# The strain along [001] under uniaxial stress that gives MgZn4O5 (C2/m) a chosen minimum direct gap

The question here is at which strain along [001] under uniaxial stress the minimum direct gap of MgZn4O5 (C2/m) reaches 2.44 eV, within 0.01 eV. It is answered with r2SCAN+D4 calculations in the unnamed plane-wave code. For this question the available runs cover 0, +0.75, +1.5 and +2.25 % only.

At 0 %, the starting point, the calculation yields 2.46 eV. Too high at the extreme setting, so the next run moves inward. At +1.5 % the result is 2.41 eV. A linear estimate from the last two results puts the target near +0.60 %, so the next run is at +0.75 %, the closest setting available, and gives 2.44 eV. With this the result falls inside the tolerance, so no further runs are needed.

For reference, every run mentioned so far appears below, in the sequence in which it was performed.

```
strain (%)  minimum direct gap (eV)
0                              2.46
1.5                            2.41
0.75                           2.44
```